This section asks which share of Te replaced by As gives GaInTe2 (R-3m) a lattice parameter c of 20.9930 Å, within 0.0070 Å. Each run is a MACE-MPA-0 calculation in MACE. The choice is restricted to the settings 0, 7.14, 12.5 and 25 %, since runs are possible at these values only.

A first calculation at 25 % yields 20.7567 Å. With the first run already at an end of the range and its value too low, there was just one direction left to go. Moving that way to 7.14 % gave 21.0091 Å. The target is now enclosed by the results at 7.14 % and 25 %. Trying 12.5 %, which lies between them, gives 20.9725 Å. The search ends without a setting that meets the tolerance. The target of 20.9930 Å lies between the results for 7.14 % and 12.5 %, two neighbouring settings, but neither is close enough. The nearer of the two is 7.14 %, with 21.0091 Å, and a straight line between the two results reaches the target at about 9.5 %.